AlGaIn2As4 (Pmm2): matching a target lattice parameter a by adjusting the share of As replaced by P

This search asks which share of As replaced by P gives AlGaIn2As4 (Pmm2) a lattice parameter a of 4.093 Å, within 0.008 Å. The calculations are done with PBE in VASP. Runs can be done at 0, 25, 50, 75 and 100 %, but not at any setting in between or beyond.

At 50 %, the first result is 4.111 Å. Since the result is too high and the direction is not yet known, we make a second run at 25 %. The result is 4.161 Å. The last step went the wrong way, so the next run is at 75 %, on the other side. It gives 4.091 Å. That is close enough to the target of 4.093 Å, so the search ends after three runs.